**The strain along [111] under uniaxial stress at which Al3Co (Cu3Au type) reaches a chosen uniaxial stress**

The target is a uniaxial stress of -1.863 GPa for Al3Co (Cu3Au type), with a tolerance of 0.300 GPa, and the setting to be varied is the strain along [111] under uniaxial stress. The calculations are done with CHGNet 0.3.0 in the chgnet package. It should be kept in mind that the runs are restricted to the settings -3, -1.5, +1.5 and +3 %.

Starting at +1.5 %, the calculation returns 1.534 GPa. So far the value is too high. Since more stretching needs more tensile stress, the next setting should lie on the side that corrects this, and -1.5 % was chosen. It gave -1.956 GPa. This is within the tolerance, and the search ends here after two runs.